The question is at which biaxial strain in the (0001) plane the band gap of Zr3Si3N8 (R3) reaches 2.53 eV, within 0.01 eV. I answered it with PBEsol calculations in VASP 6.6.1. You can't pick an arbitrary value here. Runs are possible only at -2.4, -1.2, 0, +1.2 and +2.4 %.

The first run, at 0 %, gives 2.43 eV. This falls short of the target. To find out which way to move, the next run is at +1.2 %, and it comes out at 2.38 eV.

Fitting a straight line to the last two runs suggests -2.4 %. The closest setting on offer is -2.4 %, and the result is 2.53 eV. That is within the tolerance, so the search stops here.